## Minimum direct gap among crystals that contain tin

The aim is to identify, among 13 crystals that contain tin, a crystal whose minimum direct gap is 3.00 eV within 0.10 eV. Calculations with HSE06 in VASP 6.6.1 are performed on one candidate at a time. Structural relaxation preceded these calculations and was performed with r2SCAN. The candidates and their known values of the mean atomic mass are presented in the following table.

```
candidate           mean atomic mass (u)
In2Cd3SnO8 (Cm)                       58
BaCaSn2O6 (P4/mmm)                    51
TiSnBr6 (Fm-3m)                       81
SiGeSn2O8 (Pmmm)                      39
CdSnAs2 (I-42d)                       95
Si5Ge6Sn (P3m1)                       58
Si3Sn (Fmm2)                          51
PtSnS4 (P2/m)                         74
Si2SnPbO8 (Cmmm)                      43
HfPt2SnS8 (C2/m)                      79
Zn2SnO4 (Imma)                        45
TiSnS4 (Imma)                         49
Si2GeSnO8 (Cmmm)                      31
```

Earlier results for crystals that contain tin show that those with a higher mean atomic mass mostly have a smaller minimum direct gap, and this tendency guides the choice of candidates.

Starting with Si2GeSnO8, the calculated minimum direct gap amounts to 4.60 eV. The value lies above the target. The next candidate is therefore BaCaSn2O6, with a higher mean atomic mass of 51 u, and its calculation yields 3.04 eV. The value lies within the tolerance of the target, and the crystal sought has been identified after two runs.